We want the pressure at which GeSn2N4 (I-42d) has a lattice parameter c of 6.587 Å, within 0.030 Å. To find it, runs are made with r2SCAN+rVV10 in the unnamed code. A run may be requested at 0, 4, 8 and 16 GPa, but not at any other setting.

The first run, at 0 GPa, gives 7.004 Å. The value so far is too high. Since pressure usually shortens the lattice parameters, the next setting to try is 4 GPa, which gives 6.646 Å. That was a move in the right direction, though not a large enough one. Going further, to 8 GPa, gives 6.576 Å. That is close enough to the target to count, and the search ends here. To reach 6.587 Å exactly, interpolation between the runs suggests a setting of about 7.37 GPa.